We want to know the share of S replaced by Se at which Sb2S3 (R-3m) has a volume per atom of 24.48 Å³, to within 0.20 Å³. The runs below were done with PBEsol+D3 in SIESTA. Results can be looked up for the settings 0, 16.7, 50, 83.3 and 100 %, but not for any intermediate setting.

At 100 %, the first run gives 26.03 Å³. With the first run at the edge of the range and its value too high, there is just one direction left. We continue with 50 % and obtain 24.61 Å³. That is close enough to the target of 24.48 Å³, and the search ends after two runs.